This run series determines the biaxial strain in the (001) plane at which the minimum direct gap of ZrTi3O8 (P-4m2) reaches 2.788 eV, within 0.020 eV. Each run is an r2SCAN calculation in VASP. The crystal structures were relaxed beforehand with PBE. Runs are possible only at the following settings: -2.4, -1.2, 0, +1.2 and +2.4 %.

The first run is at 0 %. It gives 2.573 eV. This value is too low. A single run does not show which direction raises it. A second run is therefore made at -1.2 %. It gives 2.668 eV. The last two results define a straight line. This line meets the target at about -2.7 %. The next run uses the nearest setting, -2.4 %, and gives 2.785 eV. The target of 2.788 eV is reached within the tolerance. The search stops after three runs.

The following table summarizes every run. Rows follow the order in which the runs were made.

| strain (%) | minimum direct gap (eV) |
|---|---|
| 0 | 2.573 |
| -1.2 | 2.668 |
| -2.4 | 2.785 |